**Tuning the lattice parameter a of CdTe (zinc blende) through the pressure**

To see where the lattice parameter a of CdTe (zinc blende) comes to 6.4531 Å within 0.0200 Å, I varied the pressure and calculated each case with PET-MAD-S 1.6 in UPET. Runs are possible only at 0, 2, 4 and 8 GPa.

Starting at 0 GPa, I got a value of 6.5548 Å. The value so far was too high. Since pressure usually shortens the lattice parameters, I knew which side to go to, and the next run at 2 GPa gave 6.4515 Å.

That falls within the tolerance, so I did not need further runs. It took two runs in all. Exactly 6.4531 Å should be reached near 1.97 GPa, interpolating between the results.